## Share of In replaced by Al required for a target volume per atom in In2CdO4 (spinel)

Calculations with PBE, carried out in VASP 6.6.1, were used to determine the share of In replaced by Al at which the volume per atom of In2CdO4 (spinel) equals 12.7 Å³ within 0.2 Å³. The search is restricted to the computed settings, namely 0, 25, 50, 75 and 100 %.

The first run, at 25 %, gives 13.5 Å³.

This is above the target. Since one run does not show which direction to take, a second run is made at 50 %, giving 12.6 Å³.

As the result falls within the tolerance, the search is complete.